# Finding the strain along [100] under uniaxial stress for a target volume per atom in LaScO3 (Pnma)

The task is to find the strain along [100] under uniaxial stress that gives LaScO3 (Pnma) a volume per atom of 13.62 Å³. The result may differ from the target by 0.01 Å³. Each run uses MACE-MPA-0 in MACE. The available settings are limited to 0, +1.5, +3 and +4.5 %.

A first calculation at 0 % yields 13.53 Å³. The current value is too low. From physics, stretching a crystal usually gives it more volume. The search therefore moves to +3 %. This run gives 13.70 Å³. A linear estimate from the last two runs puts the target near +1.6 %. The closest setting that can be used is +1.5 %. The run there gives 13.62 Å³. The result falls inside the tolerance. The search is complete.